The aim is to find the strain along [1-100] under uniaxial stress that gives CoIr2Si6 (P-3m1) a uniaxial stress of 1.288 GPa, within 0.200 GPa. This is worked out with a series of calculations using PBE in GPAW. Runs are possible at -2, -1, +1 and +2 %, and at no other settings.

The search opens at +2 %, with a result of 2.230 GPa. The value so far is too high. Since more stretching needs more tensile stress, the next setting to try is -1 %, which gives -1.182 GPa. A linear estimate from the last two runs points to about +1.2 %. The nearest setting we can use is +1 %, and it gives 1.227 GPa. This is close enough to the target of 1.288 GPa, and the search stops.